Problem: at which biaxial strain in the (0001) plane does the density of Mg2Zn5CdSe8 (R3m) reach 4.664 g/cm³, within 0.007 g/cm³? I answer this with CHGNet 0.3.0 calculations in the chgnet package. Only the following settings can be computed: -3, -2, -1 and 0 %.

The first run, at 0 %, gives 4.608 g/cm³. The result is too low. I know that stretching a crystal usually lowers its density, so the next setting is −2 %. It gives 4.709 g/cm³. I draw a straight line through the last two results. It meets the target near −1.1 %, so I run at −1 %, the closest setting, and get 4.660 g/cm³. That is close enough to the target of 4.664 g/cm³, and I stop.